Among 15 crystals of three elements, one is sought with a longitudinal speed of sound of 5.31 km/s, within 0.20 km/s. Since each longitudinal speed of sound must be calculated with MACE-MPA-0 in MACE 0.3.16, the candidates are taken one by one.

The table below lists the volume per atom of every candidate, taken from earlier calculations.

```
candidate  structure  volume per atom (Å³)
Co3NiRu3         R3m                12.503
Zr7NiSi8          Pm                17.219
TaNb3C4         Pmmm                11.370
AlCuO2      P6_3/mmc                10.317
ZrHfN2          Fdd2                11.942
W3Si4Ge2        Fmm2                14.065
Cu3Ag3Sn2      P-6m2                17.076
Li2AgBi         Cmcm                21.709
LaLuS3          C2/m                24.760
Ge5Sn4Pb         R3m                29.858
GaAl3As4       P-43m                23.484
ZnSiN2          P3m1                10.858
GaAgSe2        I-42d                25.846
Zn3CdO4        I-42m                13.420
TaAl2Ni      Heusler                14.215
```

In earlier results for crystals of three elements, the volume per atom and the longitudinal speed of sound mostly move in opposite directions: a larger volume per atom goes with a lower longitudinal speed of sound. This is used to select the next candidate.

The calculation for Ge5Sn4Pb, the first candidate, yields 3.26 km/s. This is too low, so a crystal with a smaller volume per atom is chosen next: Li2AgBi, with a volume per atom of 21.709 Å³. It gives 2.78 km/s. The result for Li2AgBi moved away from the target, against the rule of thumb, so the volume per atom is not all that counts. The search continues. Since the value lies below the target, Co3NiRu3 follows, with its smaller volume per atom of 12.503 Å³. It yields 6.28 km/s. From the last two results, a linear estimate places the target near a volume per atom of 15.054 Å³. TaAl2Ni, with 14.215 Å³, is the nearest candidate left and gives 4.59 km/s. A straight line through the last two results puts the target at a volume per atom of about 13.486 Å³. Of the remaining candidates, Zn3CdO4 comes nearest (13.420 Å³), and it gives 5.29 km/s. With this value the target of 5.31 km/s is met within the tolerance, and this crystal is taken as the one sought.